A target band gap among crystals that contain indium

Which of 8 crystals that contain indium has a band gap of 2.10 eV, within 0.04 eV? To answer this, HSEsol calculations are run in VASP 6.6.1 on one candidate after another. The geometries were taken from an earlier relaxation with PBEsol. Each candidate's mean atomic mass is known from the outset and is listed below.

```
candidate	structure	mean atomic mass (u)
Y2ScInN4	R3m	49.20
AlInP2	R3m	50.94
In4AsP3	I-42m	78.39
In3As2N	I-4m2	84.72
Al2InSbAs2	P3m1	73.40
Al5Ga2InSb2As6	Pm	67.64
Lu2GaInO6	P-6m2	63.05
Al3Ga2InP6	Cm	43.42
```

Among crystals that contain indium, earlier results show that those with a higher mean atomic mass mostly have a smaller band gap. This trend guided the choice of candidates.

The first calculation is made for In3As2N and gives 0.00 eV.

This is too low, so a crystal with a lower mean atomic mass is tried next: Y2ScInN4, whose mean atomic mass is 49.20 u. It gives 1.77 eV.

Since the result lies below the target, the next candidate should have a lower mean atomic mass. This is Al3Ga2InP6, with 43.42 u, and its calculation gives 2.08 eV.

This meets the target: Al3Ga2InP6 has a value of 2.08 eV, close enough to 2.10 eV, found after three runs.